### Films that contain nickel: screening by maximum atomic spin moment

Which of 13 films that contain nickel has a maximum atomic spin moment of 3.9 μB, within 0.1 μB? To answer this, the maximum atomic spin moment is computed for each candidate in turn, with vdW-DF-C09 in SIESTA 5.4.2. The crystal structures were relaxed beforehand with PBEsol, a different method from the one used for these values. Values of density of states near the Fermi level from earlier calculations are available for all candidates and are given below.

| candidate | crystal structure | film | DOS within 0.2 eV of the Fermi level (states/eV per atom) |
|---|---|---|---|
| MnGaNi2(100) | I4/mmm | 3.7 Å | 0.6 |
| Co3Ni2Ir(10-10) | P-3m1 | 8.8 Å | 1.3 |
| FeNi(001) | C2/m | 17.0 Å | 0.9 |
| Mn3Ni3Sn2(0001) | – | 8 Å, Ni at the surface | 0.9 |
| Al5Fe2Ni7(110) | – | 14 Å, Fe at the surface | 0.6 |
| FeNi3(111) | Cu3Au type | 4.0 Å | 1.2 |
| NiAu(001) | C2/m | 17.1 Å | 1.3 |
| NiCu(100) | C2/m | 12.1 Å | 1.1 |
| Ni3CuPd2(100) | – | 13 Å, Cu at the surface | 1.5 |
| Ni3Pd2Pt(100) | – | 13 Å, Pt at the surface | 1.7 |
| Ni3AuPd2(100) | – | 13 Å, Au at the surface | 1.5 |
| Mn2NiPd(110) | P4/mmm | 4.1 Å | 0.6 |
| NiPt(110) | P4/mmm | 9.5 Å | 1.6 |

For films that contain nickel, a higher density of states near the Fermi level has in earlier results usually been accompanied by a smaller maximum atomic spin moment. The next candidate was selected accordingly.

1. Co3Ni2Ir(10-10) is calculated first and gives 1.9 μB.
2. This result is too low, so a crystal with a lower density of states near the Fermi level is taken next: MnGaNi2(100), with 0.6 states/eV per atom. It gives 3.9 μB.

This crystal is therefore the one sought.